Dependence of the Fermi velocity of Zr2NiPt (Amm2) on the biaxial strain in the (001) plane

Calculations with PBE, performed in FLEUR MaX-R8.1, are used to find the biaxial strain in the (001) plane at which Zr2NiPt (Amm2) has a Fermi velocity of 3.533 ×10⁵ m/s, allowing a deviation of 0.005 ×10⁵ m/s. All structures had first been relaxed using PBEsol, and these calculations start from the relaxed geometries. Calculations are available only at the settings -1.5, -0.75, 0, +0.75 and +1.5 %.

A first calculation at 0 % gives a value of 3.474 ×10⁵ m/s. Since the result is too low and its dependence on the setting is not yet known, a second calculation is made at +1.5 %, giving 3.310 ×10⁵ m/s. A straight line fitted to the previous two runs crosses the target at about -0.54 %. The next calculation uses the closest available setting, -0.75 %, and yields 3.518 ×10⁵ m/s. The last run came closer but fell short, so the setting is moved further, to -1.5 %. This gives 3.531 ×10⁵ m/s. This meets the target of 3.533 ×10⁵ m/s within the tolerance, and the search concludes after four runs.